The question here is at which biaxial strain in the (110) plane the in-plane stress of BaSrTi2O6 (Fm-3m) reaches 3.6 GPa, within 0.8 GPa. I answered it with rigid-ion Morse calculations in LAMMPS. Keep in mind that we can run it at -2.4, -1.2, +1.2 and +2.4 %, and at no other setting.

The first run was at -1.2 %, with a result of -4.4 GPa.

The value so far is too low. Since more stretching needs more tensile stress, the next setting belongs on the side that corrects this, so I tried +1.2 %, which gives 4.0 GPa.

That meets the target within the tolerance, so there was no need to go further. In all, the search used two runs.

Interpolating between the runs, exactly 3.6 GPa would be reached at about +1.09 %.